### Screening crystals of four elements by Debye temperature

A Debye temperature of 243 K, to within 6 K, is wanted from among 14 crystals of four elements. The Debye temperature is worked out in LAMMPS 22 Jul 2025 with Stillinger-Weber, one crystal at a time.

Values of volume per atom for the candidates come from earlier calculations and are given below.

```
candidate,volume per atom (Å³)
Zn4TeSe2S (P-42m),23.6
Zn3HgSeS3 (Pm),21.9
Zn6CdTe5Se2 (R3m),27.4
Zn3CdTe3S (Pmm2),27.3
Cd8Te3Se4S (R3m),29.6
ZnCd2SeS2 (P3m1),24.0
Zn2Cd3HgS6 (P3m1),23.0
Zn2Cd2Se3S (Fmm2),24.4
Zn2CdHg2Te5 (Cm),31.5
Hg7Te5SeS (Cm),31.5
Zn5CdSe3S3 (Cm),22.2
ZnHg2Te2S (Imm2),28.6
Zn4TeSeS2 (Pm),22.9
Zn10TeSe8S (Cm),23.1
```

Among crystals of four elements, a larger volume per atom has mostly gone with a lower Debye temperature in earlier results. The search uses this as a guide, within crystals of four elements. First candidate: Zn3HgSeS3. It gives 269 K. Above the target, so the search moves to a larger volume per atom. Zn4TeSe2S, with 23.6 Å³, gives 296 K. Zn4TeSe2S does not follow the guide: its result is further off. Volume per atom alone does not decide the matter, and the search continues. Since the value is too high, Zn3CdTe3S is chosen for its larger volume per atom of 27.3 Å³. Its result is 240 K. That result meets the target of 243 K, and the search stops after three runs.